Target: a band gap of 0.91 eV for ZnSiN2 (P3m1), within 0.01 eV. Parameter: pressure. Method: AM05 in SIESTA. Only the settings 0, 1.5, 3, 4.5 and 6 GPa can be run.

At 0 GPa, the calculated value is 0.83 eV.

Starting from an end setting gave a result that is too low. The search therefore proceeds in the one direction left open, to 1.5 GPa, where the result is 0.87 eV.

The linear estimate is 3.0 GPa. The next run is therefore at 3 GPa, and it gives 0.91 eV.

This meets the target of 0.91 eV within the tolerance, and the search stops here.